# The band gap of HfO2 (Pnma) as a function of strain along [010] under uniaxial stress

At which strain along [010] under uniaxial stress does HfO2 (Pnma) reach a band gap of 4.732 eV, within 0.020 eV? We answer this with HSE06 calculations in the unnamed code. The structures had been relaxed beforehand with r2SCAN. Only the settings -3, -2, -1 and 0 % are available for runs.

The first run, at 0 %, gives 4.979 eV. Since the opening run used a limiting setting and its value was too high, only one side is left to try. Running −2 % next gives 4.729 eV. That is close enough to the target of 4.732 eV, and the search stops here.